The question addressed here was at which pressure the band gap of GaCuSe2 (I-42d) would equal 1.59 eV to within 0.02 eV. It was answered with HSE06 calculations in VASP. Before the properties were calculated, each structure had been relaxed at the PBEsol level. The grid of settings comprised 0, 2, 4 and 6 GPa only.

Starting at 0 GPa, we obtained 1.31 eV. A value that was too low came from the first run, which used an extreme setting. The remaining settings all lay on one side, so 4 GPa was taken next, with a result of 1.53 eV. A straight line through the last two runs reached the target at about 5.1 GPa. The nearest available setting was 6 GPa, which gave 1.63 eV. Although the target of 1.59 eV fell between the results of the adjacent settings 4 GPa and 6 GPa, neither was within the tolerance. The nearest result was 1.63 eV, obtained with 6 GPa. Interpolating linearly gave an estimate of about 5.2 GPa for the target.